The question is which share of I replaced by F brings the lattice parameter a of NaI (rock salt) to 6.186 Å, with a tolerance of 0.090 Å. It is answered with PET-OMAD-S calculations in UPET 0.3.1. The available settings are limited to 0, 25, 50, 75 and 100 %.

The search begins at 0 %, which gives 6.409 Å. The first run used the setting at one end of the range. Its value was too high. Only settings on one side are left, so 50 % is next. It gives 5.869 Å.

A linear estimate based on the last two runs gives roughly 21 %. The next run uses 25 %, nearest to that, and yields 6.164 Å. The value falls inside the tolerance, which ends the search.

The table lists the runs above in the sequence in which they were made.

| share replaced (%) | a (Å) |
|---|---|
| 0 | 6.409 |
| 50 | 5.869 |
| 25 | 6.164 |